# Finding the pressure at which AlCu2Au (Heusler) has the desired mean nearest-neighbour distance

For AlCu2Au (Heusler), the pressure is sought at which the mean nearest-neighbour distance equals 2.583 Å to within 0.002 Å. The calculations use PBEsol in the unnamed code. Runs may be made at 0, 2.5, 5 and 7.5 GPa. No other settings are possible.

The first run, at 0 GPa, gives 2.602 Å. It is known that pressure usually brings the atoms closer together. With the current value too high, this points to 2.5 GPa as the next setting, which gives 2.588 Å.

The direction was correct but the distance insufficient, so 7.5 GPa is tried next. It yields 2.564 Å. The target is bracketed by 2.5 GPa and 7.5 GPa. A run at 5 GPa, which lies between them, gives 2.576 Å. No setting meets the tolerance. The target of 2.583 Å lies between the results for 2.5 GPa and 5 GPa, which are neighbouring settings, but neither result is close enough. The closer of the two is 2.5 GPa, with 2.588 Å. A straight line between the two results reaches the target at about 3.5 GPa.